The candidates are 9 crystals that contain silver. The goal is a longitudinal speed of sound of 7.530 km/s, within 0.100 km/s. We calculate the longitudinal speed of sound of one candidate after another, with PET-MAD-S 1.6+D3(BJ) in UPET.

For every candidate, the mean atomic mass is already available:

```
candidate   structure  mean atomic mass (u)
VAgO3           Fd-3m                    41
K4Ag2BiAs        Amm2                    82
GaInAg2Se4        I-4                    90
AgNbO3          Fd-3m                    50
ScAg2AsS4        P2/m                    58
Ag4I3Cl         Pm-3m                   106
K4AgAuP2         C2/m                    65
AgPO3           Fd-3m                    37
Ca2AgSb       Heusler                    77
```

Earlier results for crystals that contain silver help here. In these, the longitudinal speed of sound is mostly lower when the mean atomic mass is higher. The first candidate is VAgO3. Its longitudinal speed of sound comes out as 5.885 km/s. This is too low, so we need a lower mean atomic mass. AgPO3 has 37 u. Its result is 7.470 km/s. This is the crystal we were looking for.